Which of these 15 crystals that contain cobalt reaches a bulk modulus of 168.3 GPa, within 4.0 GPa? Candidates are calculated singly with r2SCAN in the unnamed plane-wave code. From earlier calculations, the candidates have the following values of volume per atom.

| candidate | structure | volume per atom (Å³) |
|---|---|---|
| Co2IrSn3 | Cmmm | 17.73 |
| V2MnCoSb2 | R3m | 16.07 |
| Al5Co | P2/m | 14.25 |
| CoNiSi4 | P4/mmm | 12.65 |
| Nb5Co4W | P4/mmm | 14.61 |
| CoNiSn2 | P4/mmm | 15.30 |
| Al2CoPt | Heusler | 13.12 |
| Co7Ni2 | P-31m | 10.67 |
| TiMnCo4Sn2 | P4/nmm | 13.55 |
| CoGe2 | I4/mmm | 13.89 |
| TiTaCo6 | P-6m2 | 11.42 |
| Hf2Co | I4/mcm | 17.79 |
| MnCoIrGe | F-43m | 12.99 |
| Ta2Co | I4/mcm | 15.29 |
| Al6Co3PtRu2 | P4/mmm | 12.54 |

Earlier results for crystals that contain cobalt show that a larger volume per atom mostly goes with a lower bulk modulus. This guides the choice.

We start with Co7Ni2: 218.3 GPa. Since the value is too high, Al2CoPt follows, its volume per atom being larger at 13.12 Å³. It yields 183.8 GPa. A straight line through the last two results puts the target at a volume per atom of about 14.22 Å³. Of the crystals left, Al5Co comes nearest (14.25 Å³), and it gives 119.2 GPa. Linear estimate from the last two results: a volume per atom of about 13.39 Å³. The closest remaining candidate is TiMnCo4Sn2, at 13.55 Å³. It gives 171.6 GPa. This is the crystal sought, found after four runs.